Screening tellurium vacancies for a given defect formation energy

Using the unnamed code with rVV10, we calculate the defect formation energy of 11 tellurium vacancies one at a time until one comes within 0.060 eV of 2.511 eV.

Earlier calculations give the maximum shift of a host atom of each candidate, as listed below.

```
candidate      crystal structure                                                defect  max. shift of a host atom (Å)
VMoTe3S                     P3m1            Te vacancy (site 1 of 3), cell of 23 atoms                          1.210
W4Te7Se                     P3m1            Te vacancy (site 6 of 7), cell of 35 atoms                          0.290
SnPbTeSe2                    R3m                          Te vacancy, cell of 34 atoms                          0.260
HfTiGe2Te8                    Cm            Te vacancy (site 1 of 8), cell of 35 atoms                          1.661
TiWMo2Te8                   Imm2            Te vacancy (site 3 of 4), cell of 23 atoms                          0.077
Sc2GeTe2Se2                  R3m           Te vacancy (next to 3 Ge), cell of 27 atoms                          0.168
Ge2SnSb6Te9S3                 Cm            Te vacancy (site 6 of 6), cell of 41 atoms                          0.408
W3MoTe4Se4                    Pm            Te vacancy (site 2 of 4), cell of 23 atoms                          0.112
Ge3SnTeSe3                    Pm                          Te vacancy, cell of 31 atoms                          0.533
Sc2Ge2Te5                  P-3m1  Te vacancy (next to 3 Ge and 3 Sc), cell of 35 atoms                          0.607
ScGe2SbTe5                  P3m1           Te vacancy (next to 6 Ge), cell of 35 atoms                          0.199
```

Among tellurium vacancies, earlier results indicate that the maximum shift of a host atom and the defect formation energy tend to move in opposite directions. This is used to guide the choice.

1. The search opens with the Te vacancy in Ge2SnSb6Te9S3, and its defect formation energy is 1.687 eV.
2. The last result is too low, which points to a crystal with a smaller maximum shift of a host atom. For the Te vacancy in TiWMo2Te8, with 0.077 Å, we get 2.852 eV.
3. A straight line through the last two results puts the target at a maximum shift of a host atom of about 0.174 Å. Of the remaining candidates, the Te vacancy in Sc2GeTe2Se2 (0.168 Å) comes closest, and it gives 1.842 eV.
4. The value falls short, so we move to the Te vacancy in W3MoTe4Se4, with a smaller maximum shift of a host atom of 0.112 Å, and obtain 2.543 eV.

So this crystal is the one sought, found in four runs.